At which strain along [001] under uniaxial stress does the transverse strain of Ga2CdTe4 (I-4) come to -0.6 %, within 0.1 %? This question is answered here with SevenNet-0 calculations in SevenNet 0.13.0. Only the settings -1.5, -0.75, +0.75 and +1.5 % were available for the runs.

The first run, at -0.75 %, gives 0.3 %. Physics gives a clear hint here: a crystal that is stretched in one direction usually shrinks across it. With the value too high, the next setting to try was +0.75 %, and it produced -0.3 %.

A linear estimate from the last two runs puts the target near +1.50 %, so I chose the nearest available setting, +1.5 %, where the result is -0.6 %. As this falls within the allowed deviation from -0.6 %, the search stopped here, having taken three runs in total.